We want the pressure at which In2CdGeO6 (P-6m2) has a lattice parameter c of 11.8563 Å. A deviation of up to 0.0400 Å is acceptable. The calculations use PBE in VASP 6.6.1. Only the settings 0, 5, 10 and 15 GPa are open to us.

We begin at 0 GPa. The result is 12.7378 Å.

So far the value is too high. We know that pressure usually shortens the lattice parameters. The search therefore moves to 5 GPa. The result is 12.3320 Å.

A linear estimate from the last two runs points to about 10.9 GPa. The closest setting we can use is 10 GPa. The result there is 12.0712 Å.

Fitting a straight line to the last two runs gives about 14.1 GPa. So the next run is at 15 GPa. It gives 11.8674 Å.

The target was 11.8563 Å. This result lies within the tolerance, so we stop after four runs.